The search covers 12 crystals of four elements, with a target maximum zone-centre phonon frequency without LO shift of 593.71 cm⁻¹ and a tolerance of 20.00 cm⁻¹. The maximum zone-centre phonon frequency without LO shift of one candidate at a time is calculated with PET-OMat-S in UPET.

Earlier calculations give the following values of volume per atom for the candidates.

| candidate | volume per atom (Å³) |
|---|---|
| GaBiAsP (P3m1) | 28.6 |
| HfMo2CN2 (P3m1) | 10.8 |
| AlGa4Sb2As3 (R3m) | 26.3 |
| MgZnCd2O4 (Amm2) | 14.5 |
| Mn4Hg2SeS5 (P3m1) | 24.5 |
| HfTiNb2O8 (Pmmm) | 12.1 |
| Ti2Nb3CrN6 (Cm) | 10.2 |
| AlGa5SbP5 (P3m1) | 22.2 |
| LiInPtPb (F-43m) | 20.0 |
| Al3Ga2Sb2As3 (R3m) | 26.3 |
| BaHfV2O7 (Imma) | 12.6 |
| Ga4In2As3N3 (P3m1) | 17.8 |

As a guide, earlier data on crystals of four elements show that the maximum zone-centre phonon frequency without LO shift is mostly lower for those whose volume per atom is larger.

First, Al3Ga2Sb2As3 is calculated. Its maximum zone-centre phonon frequency without LO shift is 357.55 cm⁻¹.

This is below the target, so the next candidate has a smaller volume per atom: LiInPtPb, with a volume per atom of 20.0 Å³. It gives 228.46 cm⁻¹.

The result for LiInPtPb moved away from the target, contrary to the working rule, so the volume per atom does not determine the outcome alone. The search continues. With the result too low, the search turns to a smaller volume per atom. Ti2Nb3CrN6, with 10.2 Å³, gives 603.72 cm⁻¹.

Ti2Nb3CrN6 meets the target with 603.72 cm⁻¹, after three runs.